The question here is at which biaxial strain in the (100) plane the density of NaZnSiHO4 (P2_12_12_1) reaches 3.21 g/cm³, within 0.01 g/cm³. Calculations with PBEsol in Quantum ESPRESSO are used to answer it. Calculations are available only at the following settings: 0, +0.75, +1.5 and +2.25 %.

A first calculation at 0 % yields 3.26 g/cm³. The value so far is too high. Since stretching a crystal usually lowers its density, the next setting to try is +1.5 %, which gives 3.20 g/cm³. This is close enough to 3.21 g/cm³ to end the search, which took two runs in total.